Screening of crystals of two elements for a given minimum direct gap

Objective: a minimum direct gap of 1.104 eV ± 0.200 eV among 8 crystals of two elements. Method: mBJ in VASP, one candidate per run. Relaxation of the structures had been done separately with r2SCAN.

Candidates and their known mean atomic masses:

```
candidate         mean atomic mass (u)
PbTe (NiAs type)                167.40
CdTe (wurtzite)                 120.00
IrAs2 (P2_1/c)                  114.02
InSb (wurtzite)                 118.29
GeO2 (P6_222)                    34.88
TlSe (I4/mcm)                   141.68
HfO2 (P2_1/c)                    70.16
AlP (P4_2/mnm)                   28.98
```

Among crystals of two elements, a higher mean atomic mass has mostly gone with a smaller minimum direct gap in earlier results, and the search uses this to choose the next candidate. CdTe is calculated first and gives 1.762 eV. This is too high, so a crystal with a higher mean atomic mass is next: TlSe, with 141.68 u. It gives 1.199 eV. The value agrees with 1.104 eV within tolerance, which identifies this crystal as the one being searched for.